## Ca3SbN (Pm-3m): setting the volume per atom by strain along [001] under uniaxial stress

We want to know at what strain along [001] under uniaxial stress the volume per atom of Ca3SbN (Pm-3m) comes to 22.612 Å³, give or take 0.030 Å³. To find out, we run PBEsol in VASP 6.6.1. The available settings are 0, +1.2, +2.4 and +3.6 %. Nothing in between can be computed.

The first run, at 0 %, gives 22.265 Å³. It helps to remember that stretching a crystal usually gives it more volume. Our value is too low, so +1.2 % is the next setting on the right side, and it gives 22.446 Å³. A straight line through the last two runs reaches the target at about +2.3 %. The nearest setting available is +2.4 %, which gives 22.630 Å³. The result lies within the tolerance, which completes the search.